Which of 12 crystals of space group P6_3/mmc has a maximum zone-centre phonon frequency without LO shift of 1316.8 cm⁻¹, within 20.0 cm⁻¹? To answer this, r2SCAN calculations are run in the unnamed plane-wave code on one candidate after another. Earlier calculations give the bulk modulus for each candidate, as shown in the following table.

| candidate | bulk modulus (GPa) |
|---|---|
| SrCuN | 95.1 |
| NaIn2 | 31.8 |
| Sc2Ge | 85.8 |
| CuScO2 | 149.9 |
| TiMoN2 | 324.8 |
| Hf2SN2 | 179.8 |
| LiAuGe | 73.9 |
| C | 451.8 |
| AlCuO2 | 188.4 |
| InCuO2 | 140.5 |
| GaCuO2 | 174.8 |
| Ti2AlB | 116.9 |

The choice was guided by a trend seen in earlier results for crystals of space group P6_3/mmc, namely that a higher bulk modulus mostly comes with a higher maximum zone-centre phonon frequency without LO shift.

For SrCuN, the first candidate, the maximum zone-centre phonon frequency without LO shift is 286.8 cm⁻¹. The value falls short of the target, and the search therefore moves to a higher bulk modulus. For C, with a bulk modulus of 451.8 GPa, the result is 1327.9 cm⁻¹. With this result the search is complete: this crystal is the one that was looked for, and it took two runs to find it.